Which share of Ga replaced by Al brings the formation energy of GaInN2 (Cm) to a set value

For GaInN2 (Cm), the formation energy is to be brought to -0.762 eV/atom, within 0.030 eV/atom, by choosing the share of Ga replaced by Al. Calculations with PET-MAD-S 1.6+D3(BJ) in UPET at different settings settle the question. Calculations are available only at 0, 33.3, 66.7 and 100 %, so the answer has to be chosen from among these settings.

The search opens with a run at 33.3 %, which gives -0.541 eV/atom. Since the result is too high and a single point gives no direction, a second run at 100 % is needed. It yields -0.855 eV/atom. Taking the last two runs as points on a straight line puts the target at roughly 80 %. Running at 66.7 %, as near to that as the settings allow, gives -0.705 eV/atom. The target of -0.762 eV/atom lies between the results for 66.7 % and 100 %, which are neighbouring settings, yet neither result is within the tolerance. The closer of the two is 66.7 %, with -0.705 eV/atom, and a straight line between the two results reaches the target at about 79 %.